Which of 12 crystals that contain hydrogen has a minimum direct gap of 6.13 eV, within 0.20 eV? The minimum direct gap is calculated for one candidate at a time with G0W0@PBE in ABINIT 10.8.3. Structure relaxation was done separately, with PBEsol, before these calculations. The following table gives the known mean atomic mass of every candidate.

```
candidate	structure	mean atomic mass (u)
MgHF	half-Heusler	14.8
BaAlGeH	P3m1	59.5
SrHF	half-Heusler	35.9
Ca2HN	P-3m1	23.8
NaMgHBr2	Pmmm	41.6
BaTlSiH	P3m1	92.7
SrAlSiH	P3m1	35.9
NaH	rock salt	12.0
KH	rock salt	20.1
LiSrH3	cubic perovskite	19.5
CuH	wurtzite	32.3
RbH	rock salt	43.2
```

For crystals that contain hydrogen, previous results link a higher mean atomic mass to a smaller minimum direct gap in most cases, which informs the next choice.

For RbH, the first candidate, the minimum direct gap comes out as 5.25 eV.

Since the value is below the target, a candidate with a lower mean atomic mass follows: SrHF, at 35.9 u. Result: 7.72 eV.

From the last two points, a linear estimate points to a mean atomic mass of roughly 40.6 u. NaMgHBr2, with 41.6 u, is the nearest candidate left. Its result is 6.00 eV.

This is the crystal that was looked for, after three runs.